Among 12 crystals of space group I4/m, I look for an elastic constant C44 of 104.45 GPa within 4.00 GPa. Each candidate is calculated in turn with MACE-MPA-0 in MACE 0.3.16.

The table gives the volume per atom of every candidate, as obtained in earlier calculations.

| candidate | volume per atom (Å³) |
|---|---|
| Hf4CrN5 | 11.192 |
| NiRu4Si10 | 14.336 |
| Fe4Ni | 11.768 |
| Mg4ZnS5 | 17.508 |
| ZrHf4N5 | 11.767 |
| NiIr4Si10 | 15.218 |
| YSc4N5 | 12.244 |
| Sr2TiIrS6 | 21.045 |
| Al4Rh | 14.882 |
| ZnCd4O5 | 12.908 |
| Mg4CdO5 | 10.525 |
| Ba4SrO5 | 20.991 |

Among crystals of space group I4/m, a larger volume per atom has mostly gone with a lower elastic constant C44 in earlier results, and I rely on this to choose among the candidates.

A first calculation for Al4Rh yields 24.21 GPa. Too low. A crystal with a smaller volume per atom comes next, namely Mg4CdO5 at 10.525 Å³, which gives 105.12 GPa. The value agrees with 104.45 GPa within the tolerance, so this crystal is the answer to the search.